We determine, with PET-OMat-S calculations in UPET, the biaxial strain in the (100) plane that brings the volume per atom of TiCu (P4/nmm) to 14.24 Å³ within 0.01 Å³. Calculations are available only at -1, -0.5, 0, +0.5 and +1 %.

The first run, at 0 %, gives 14.34 Å³. So far the value is too high. The next setting, -0.5 %, is chosen on the side indicated by the fact that stretching a crystal usually gives it more volume, and it gives 14.29 Å³. A linear estimate from the last two runs places the target near -1.00 %. The closest setting that can be run is -1 %, and it gives 14.24 Å³. The result lies within the tolerance, so the search stops here.